Finding the strain along [001] under uniaxial stress that gives Mg2PN3 (Cmc2_1) a desired median optical transition energy

Suppose we need the median optical transition energy of Mg2PN3 (Cmc2_1) to be 10.984 eV, within 0.005 eV. Calculations with HSE06 in VASP tell us which strain along [001] under uniaxial stress achieves this. Calculations are available only at the following settings: -0.75, 0, +0.75 and +1.5 %.

A first calculation at 0 % yields 11.018 eV. The value is too high, and the direction to move is not yet known, so a second run follows at +1.5 %. It yields 10.946 eV. From a linear estimate based on the last two runs, the target should be reached near +0.71 %. The closest setting we can use is +0.75 %, and it yields 10.983 eV. Since this agrees with 10.984 eV within the tolerance, the search is complete after three runs.

Each run mentioned above appears in the table that follows, listed in the sequence in which it was made.

```
strain (%)  median optical transition energy (eV)
0                                          11.018
1.5                                        10.946
0.75                                       10.983
```